The biaxial strain in the (0001) plane at which Ga2AsN (R3m) reaches a given density

This part of the data set asks at which biaxial strain in the (0001) plane the density of Ga2AsN (R3m) reaches 5.62 g/cm³, within 0.01 g/cm³. The answer comes from calculations with PBEsol in VASP 6.6.1. Calculations exist at -0.8, 0, +0.8 and +1.6 %. Settings in between were not run.

The first run, at 0 %, gives 5.69 g/cm³.

The current value is too high, and stretching a crystal usually lowers its density. The search therefore moves to +0.8 %, which gives 5.62 g/cm³.

This meets the target of 5.62 g/cm³ within the tolerance. The search took two runs in total.